At what pressure would the lattice parameter a of ZnAu (CsCl type) reach 3.045 Å, within 0.004 Å? Calculations with PBEsol in VASP 6.6.1 were used to find out. Only a fixed set of settings was available for the simulations: 0, 5, 10 and 15 GPa.

The first run, at 0 GPa, gave 3.129 Å. With the current value too high, the search drew on a basic fact: pressure usually shortens the lattice parameters. Following it, the next run was made at 10 GPa and gave 3.068 Å. Drawing a straight line through the two latest results suggested about 13.8 GPa. The nearest setting, 15 GPa, gave 3.043 Å. That settled it. The result lay within the tolerance, and three runs had been enough.